Screening crystals of three elements by band gap

Which of these 10 crystals of three elements reaches a band gap of 0.964 eV, within 0.200 eV? We find out by running mBJ in VASP on one candidate after another. For the structures, we relied on a prior relaxation with PBEsol. For each candidate we already know the mean atomic mass, shown in the table below.

```
candidate           mean atomic mass (u)
K3FeF6 (Fm-3m)                        29
Rb3Ca2Cl7 (I4/mmm)                    49
Sc3TaO7 (C222_1)                      39
BiAsO4 (I4_1/a)                       58
In3SbP2 (I-4m2)                       88
ZnCd4Te5 (R3m)                       115
AlAgO2 (P6_3/mmc)                     42
HfMoO5 (Pm)                           51
HfHgO3 (R-3c)                         85
OsSnSe (Pmn2_1)                      129
```

We can use a trend from earlier results. For crystals of three elements, the band gap is mostly smaller where the mean atomic mass is higher. Our first calculation, for Rb3Ca2Cl7, gives 6.731 eV. That is too high, so next we take a crystal with a higher mean atomic mass: ZnCd4Te5, whose mean atomic mass is 115 u. It gives 1.828 eV. Going by a straight line through the last two points, a mean atomic mass of about 127 u should hit the target. The nearest candidate left is OsSnSe (129 u), giving 0.775 eV. Close enough to 0.964 eV. This crystal is the one we were after.